At which strain along [0001] under uniaxial stress does the uniaxial stress of B2SbP (R3m) come to -9.905 GPa, within 1.000 GPa? Calculations with r2SCAN+D4, carried out in VASP, are used to answer this. Runs are possible at -3, -1.5, +1.5 and +3 %, and at no intermediate or other setting.

The initial calculation at +3 % yields 8.993 GPa.

The result so far is too high, and since more stretching needs more tensile stress, the setting +1.5 % is the appropriate next step. It gives 4.684 GPa.

Drawing a straight line through the last two points puts the target near -3.6 %. The next run is therefore made at -3 %, the nearest available setting, and gives -10.326 GPa.

This is within the tolerance, and the search ends here.